### Searching crystals of space group I-42m for a given band gap

The task is to pick, from 12 crystals of space group I-42m, a crystal whose band gap is 2.89 eV, within 0.10 eV. The band gap is computed with mBJ in VASP, one candidate after another. All structures used here come from an earlier relaxation with HSE06. The mean atomic mass is already known for every candidate, as listed below.

```
candidate	mean atomic mass (u)
Zn2GaAgS4	54.57
Ag2HgSiTe4	119.35
Cu2HgSiTe4	108.27
GaCd2AuS4	77.47
Zr3TiO8	37.46
ZnAl2Se4	62.18
CdCu2SiTe4	97.25
MgAg2SnSe4	84.33
GaCd2AgS4	66.33
GaInCu2S4	54.98
Mg2ScCuS4	35.67
Mg2InAgS4	49.94
```

For crystals of space group I-42m, earlier results show that those with a higher mean atomic mass mostly have a smaller band gap. That helps decide which candidate to try next.

1. The first candidate is GaCd2AgS4, with a band gap of 2.28 eV.
2. The value is below the target. A crystal with a lower mean atomic mass is needed, so I took Zn2GaAgS4 (mean atomic mass of 54.57 u), and it gives 2.82 eV.

This crystal matches the target within tolerance, which ends the search.